Adjustment of the biaxial strain in the (0001) plane to reach a chosen mean nearest-neighbour distance for RbC8 (P6/mmm)

The aim here is to find the biaxial strain in the (0001) plane at which RbC8 (P6/mmm) has a mean nearest-neighbour distance of 1.622 Å, within 0.002 Å, using PBE+D3 calculations in CP2K 2026.2. Calculations can be carried out only at -2, -1, 0, +1 and +2 %, so any answer is restricted to these settings.

The first run, at 0 %, gives 1.633 Å. At this point the result is too high. It is known that stretching a crystal usually moves its atoms apart, so the search moves to −1 %, obtaining 1.622 Å. This meets the target of 1.622 Å within the tolerance, which concludes the search.